This search goes through 15 crystals of space group P4_2/mmc one at a time, calculating the maximum zone-centre phonon frequency without LO shift with PET-OMAD-S in UPET, until one reaches 401 cm⁻¹ within 40 cm⁻¹.

Known values of mean atomic mass for all candidates:

```json
[
  {"candidate": "PdO", "mean atomic mass (u)": 61.2},
  {"candidate": "ZrH", "mean atomic mass (u)": 46.1},
  {"candidate": "PtS", "mean atomic mass (u)": 113.6},
  {"candidate": "AgGeAs", "mean atomic mass (u)": 85.1},
  {"candidate": "NaO", "mean atomic mass (u)": 19.5},
  {"candidate": "PdS", "mean atomic mass (u)": 69.2},
  {"candidate": "LiO", "mean atomic mass (u)": 11.5},
  {"candidate": "NiO", "mean atomic mass (u)": 37.3},
  {"candidate": "AgSnAs", "mean atomic mass (u)": 100.5},
  {"candidate": "AgO", "mean atomic mass (u)": 61.9},
  {"candidate": "Ti2AlW", "mean atomic mass (u)": 76.6},
  {"candidate": "TiH", "mean atomic mass (u)": 24.4},
  {"candidate": "AlWMo2", "mean atomic mass (u)": 100.7},
  {"candidate": "SrAgAs", "mean atomic mass (u)": 90.1},
  {"candidate": "CuSe", "mean atomic mass (u)": 71.3}
]
```

Among crystals of space group P4_2/mmc, a higher mean atomic mass has mostly gone with a lower maximum zone-centre phonon frequency without LO shift in earlier results. The search uses this as a guide.

The calculation for Ti2AlW, the first candidate, gives 322 cm⁻¹.

Too low. Moving to a lower mean atomic mass, we try PdS (69.2 u), which gives 412 cm⁻¹.

That is the one. Two runs in all.